At which biaxial strain in the (100) plane does the mean nearest-neighbour distance of MgSiAs2 (I-42d) reach 2.413 Å, within 0.002 Å? Calculations with PBEsol in GPAW answer this. Runs are available only at -4.5, -3, -1.5 and 0 %.

The first run, at 0 %, gives 2.426 Å. The value so far is too high. Since stretching a crystal usually moves its atoms apart, the next setting is -3 %, which gives 2.402 Å. A linear estimate from the last two runs puts the target at about -1.6 %, so we run the closest setting, -1.5 %, and get 2.414 Å. That matches 2.413 Å within tolerance, so the search stops here, after three runs.